The search covers 12 crystals that contain caesium. Target: a bulk modulus of 12 GPa, within 1 GPa. Each run is one PBEsol calculation in VASP for one candidate.

Here is the volume per atom for each candidate, taken from earlier calculations.

| candidate | volume per atom (Å³) |
|---|---|
| CsRbCu2O4 (Amm2) | 20.505 |
| CsO (P6_3/mmc) | 24.500 |
| Cs3BrCl2 (Immm) | 42.924 |
| CsNaI2 (P4/mmm) | 47.073 |
| Cs4Cl3F (Pm-3m) | 38.385 |
| CsCaH3 (cubic perovskite) | 18.751 |
| CsPbI2Br (P4/mmm) | 46.213 |
| Cs2TeI6 (Fm-3m) | 43.456 |
| Cs2CdPbCl6 (Fm-3m) | 31.632 |
| CsAlC2O6 (R-3) | 13.020 |
| Cs2RbI3 (I4/mmm) | 53.631 |
| CsRbCd2Br6 (Fm-3m) | 32.765 |

Earlier results for crystals that contain caesium show that a larger volume per atom mostly goes with a lower bulk modulus. This guides the choice.

The first candidate is CsO. Its bulk modulus comes out at 26 GPa.

Too high. We move to a larger volume per atom and pick Cs4Cl3F, whose volume per atom is 38.385 Å³. This gives 16 GPa.

A straight line through the last two results reaches the target at a volume per atom near 43.939 Å³. The closest candidate still left is Cs2TeI6 (43.456 Å³), which gives 12 GPa.

This crystal meets the target of 12 GPa. The search ends after three runs.